The aim is to find, among 13 films with (11-20) faces, one whose ionisation energy comes to 4.351 eV, within 0.050 eV. I ran PBEsol in SIESTA 5.4.2 for one candidate at a time. From earlier calculations I already have the band gap of every candidate. They are listed here:

| candidate | crystal structure | film | band gap (eV) |
|---|---|---|---|
| SiGeSn2(11-20) | P3m1 | 4.3 Å, H-capped | 2.30 |
| Li2NbSbO6(11-20) | R-3 | 7.7 Å | 1.99 |
| AlAs(11-20) | wurtzite | 6.0 Å | 0.96 |
| SiGe3(11-20) | P3m1 | 8.0 Å, H-capped | 1.48 |
| Hg5Te3Se2(11-20) | R3m | 4.5 Å | 1.60 |
| CdHgTeS(11-20) | P3m1 | 8.7 Å | 1.24 |
| Zn2PI(11-20) | P3m1 | 4.0 Å | 3.17 |
| GaInSbP(11-20) | P3m1 | 6.3 Å | 0.67 |
| LiInO2(11-20) | R-3m | 4.8 Å | 1.07 |
| Ca2NCl(11-20) | P-3m1 | 5.4 Å | 0.72 |
| CdHgS2(11-20) | R3m | 8.3 Å | 1.37 |
| Sn2SeS(11-20) | R-3m | 8.3 Å | 0.73 |
| Bi(11-20) | R-3m | 6.9 Å | 0.21 |

In my earlier results for films with (11-20) faces, those with a larger band gap mostly also have a higher ionisation energy. I used this to guide the choice, but only within films with (11-20) faces.

I started with SiGe3(11-20), whose ionisation energy came out as 4.645 eV.

The result was above the target, so the next run was CdHgTeS(11-20), with its smaller band gap of 1.24 eV. It gave 5.545 eV.

Against the rule of thumb, CdHgTeS(11-20) took the value further from the target. The band gap evidently does not decide everything, but I continued the search. Since the result was too high, the next candidate needed a smaller band gap. I chose Bi(11-20), with 0.21 eV, and got 4.374 eV.

That matches the target of 4.351 eV within the tolerance, which makes this crystal the one sought. The search took three runs.